### Finding the pressure that gives KI (NiAs type) a wanted lattice parameter a

Question: at what pressure is the lattice parameter a of KI (NiAs type) equal to 4.6847 Å, within 0.0200 Å? Method: MACE-MPA-0 calculations with MACE. The choice is limited to 0, 1, 2 and 3 GPa, the only settings at which runs can be made.

Start with 0 GPa: the result is 4.9940 Å. The current value is too high. Since pressure usually shortens the lattice parameters, we choose 1 GPa, and the result is 4.8551 Å. Draw a straight line through the last two results: it hits the target near 2.2 GPa. The nearest setting we can use is 2 GPa, and it gives 4.6887 Å. This meets the target within the tolerance, and the search ends.